Our goal is a density of 6.850 g/cm³ for BaFe2As2 (I4/mmm), within 0.007 g/cm³, and the setting we can change is the biaxial strain in the (001) plane. We find it by running PET-OMAD-S calculations in UPET. To answer this, we work with a short list of settings: 0, +1, +2 and +3 %. No other settings can be used for the runs.

As a starting point we choose 0 %, and the calculation gives 6.997 g/cm³. Let us use what we know from physics. The current value is too high, and stretching a crystal usually lowers its density. That points us toward +2 %, and the calculation gives 6.894 g/cm³. A straight line through the last two runs reaches the target at about +2.9 %. The nearest setting available is +3 %, and it gives 6.847 g/cm³. That result lies within the tolerance, and we can stop here. The search took three runs.